My goal was a density of 7.633 g/cm³ for MoP (WC type), within 0.009 g/cm³, by adjusting the pressure. I did the calculations in VASP at the AM05 level. The settings available to me are 0, 2, 4 and 6 GPa, and nothing in between.

The first calculation was at 0 GPa. It came out at 7.508 g/cm³. The last result was too low, and since pressure raises the density, 2 GPa was the sensible next setting. That run gave 7.571 g/cm³.

The last two runs, joined by a straight line, point to about 4.0 GPa. I went with 4 GPa, the closest I could do, which gave 7.632 g/cm³. Close enough to the target, so I stopped here.